### Screening crystals that contain arsenic for a particular band gap

One at a time, 8 crystals that contain arsenic are examined with r2SCAN in GPAW 26.7.0 to find a crystal whose band gap comes to 2.0 eV, within 0.1 eV. Relaxation of the crystal structures preceded these calculations and was carried out with PBE.

The mean atomic mass is already known for each candidate and is listed in the following table.

| candidate | structure | mean atomic mass (u) |
|---|---|---|
| GaInAs2 | R3m | 84 |
| Al3As2P | Cmc2_1 | 44 |
| Al4As3P | P3m1 | 45 |
| In2AsN | P-4m2 | 80 |
| Al2Ga2Sb3As | Fmm2 | 79 |
| Ga8Sb3As5 | Cm | 81 |
| TaNbAsP | Pmm2 | 95 |
| B3SbAsP | P3m1 | 43 |

Previous results for crystals that contain arsenic reveal that the mean atomic mass and the band gap tend to move in opposite directions, those with a higher mean atomic mass mostly having a smaller band gap. This helps to narrow the search. The search starts with Al3As2P, which gives 2.2 eV. Since the value is too high, the next candidate should have a higher mean atomic mass. Al4As3P, with 45 u, gives 2.0 eV. With this value close to 2.0 eV, the search has found its crystal after two runs.